Using PBEsol in SIESTA, we look for the share of N replaced by P at which BN (zinc blende) has a lattice parameter a of 4.541 Å, give or take 0.050 Å. Calculations are available only at the following settings: 0, 25, 50, 75 and 100 %.

A first run at 25 % yields 3.884 Å.

Since the result is too low and a single point says nothing about the direction, we add a run at 75 %, which gives 4.332 Å.

Fitting a straight line to the last two runs places the target at about 98 %. We take 100 %, the nearest available setting, which yields 4.554 Å.

The result is within the tolerance, which ends the search.